## Choosing the thickness of a film with (010) faces for a desired minimum direct gap in Zn2CdO3 (Imm2)

The minimum direct gap of Zn2CdO3 (Imm2) depends on the thickness of a film with (010) faces, and the task is to find the setting at which it equals 0.58 eV within 0.04 eV. All calculations use PBE in VASP. It should be kept in mind that the runs are restricted to the settings 5.1, 10.2, 15.3 and 20.4 Å.

The first calculation, at 10.2 Å, gives 0.80 eV. This is too high, and a single run does not show which way the setting should move, so a second run is made at 15.3 Å. It gives 0.60 eV. This is within the tolerance, and the search ends here after two runs.